The aim of this part of the work was to locate the biaxial strain in the (001) plane for which the density of NbMoN2 (Imm2) equals 8.42 g/cm³ within a tolerance of 0.03 g/cm³. The calculations were carried out with MACE-MPA-0 in MACE 0.3.16. Since runs are possible only at -1.5, 0, +1.5 and +3 %, the answer is restricted to these values.

At 0 %, the initial run gives 8.61 g/cm³.

It is known that stretching a crystal usually lowers its density. As the current result was too high, this pointed to +3 % as the next setting, and the run there gave 8.33 g/cm³.

Drawing a straight line through the last two points suggests that the target is reached at roughly +2.0 %. At the nearest available setting, +1.5 %, the calculation yields 8.47 g/cm³.

The search ended without a suitable setting. The results for the neighbouring settings +1.5 % and +3 % bracket the target of 8.42 g/cm³, but neither lies within the tolerance. The closer of the two is +1.5 %, at 8.47 g/cm³, and linear interpolation between them places the target at about +2.0 %.

A complete record of the runs discussed above is given in the table that follows, in the order of their execution.

| strain (%) | density (g/cm³) |
|---|---|
| 0 | 8.61 |
| 3 | 8.33 |
| 1.5 | 8.47 |